At which share of Se replaced by S does the formation energy of WSe2 (single layer) reach -0.72 eV/atom, within 0.01 eV/atom? PBEsol calculations in VASP answer this. The available settings are 0, 25, 50, 75 and 100 %, and no others.

The first run, at 75 %, gives -0.66 eV/atom. Since one run cannot tell which way lowers the value, the next run is at 100 %, giving -0.71 eV/atom. That meets the target -0.72 eV/atom within the tolerance. Search complete after two runs.